Screening films that contain silicon for a target work function

Among 10 films that contain silicon, we look for one with a work function within 0.030 eV of 4.878 eV. Calculations with r2SCAN in the unnamed code are run for one candidate at a time. For each candidate the mean nearest-neighbour distance is already known from earlier calculations:

| candidate | crystal structure | film | mean nearest-neighbour distance (Å) |
|---|---|---|---|
| NiSi2(311) | fluorite | 4.9 Å | 2.28 |
| WMoSi2Ge2(010) | Amm2 | 6.9 Å | 2.53 |
| BaPtSi3(100) | I4mm | 8.8 Å | 2.61 |
| Ni9Si16Ge2(311) | – | 15 Å, Ge at the surface | 2.29 |
| Al2Ni9Si16(311) | – | 15 Å, Al at the surface | 2.28 |
| PtSi(110) | Pnma | 9.1 Å | 2.37 |
| ThOsSi3(100) | I4mm | 6.3 Å | 2.50 |
| Ni9Si16Sn2(311) | – | 15 Å, Sn at the surface | 2.29 |
| ThAu2Si2(100) | I4/mmm | 6.5 Å | 2.60 |
| TiSi(110) | Pnma | 4.7 Å | 2.46 |

Among films that contain silicon, a larger mean nearest-neighbour distance mostly goes with a smaller work function, according to earlier results. We use this to choose the next candidate. The search starts with WMoSi2Ge2(010), which gives 4.340 eV. The result is below the target. We therefore turn to a crystal with a smaller mean nearest-neighbour distance, namely PtSi(110) (2.37 Å), and obtain 4.865 eV. This is the crystal we were looking for, so the search ends here.